### A prescribed mean nearest-neighbour distance for Si4GeSnC2 (Pm) and the biaxial strain in the (100) plane required to reach it

It is asked at which biaxial strain in the (100) plane the mean nearest-neighbour distance of Si4GeSnC2 (Pm) reaches 1.9478 Å, within 0.0010 Å. The question is answered by calculations with SevenNet-0 in SevenNet. The settings open to calculation are restricted to 0, +1.5, +3 and +4.5 %.

A value of 1.9669 Å results from the first run, at +3 %. Because the current result is too high and stretching a crystal usually moves its atoms apart, the search proceeds to 0 %. The value found there is 1.9483 Å. Since this falls within the tolerance, the search is complete, two runs having been made.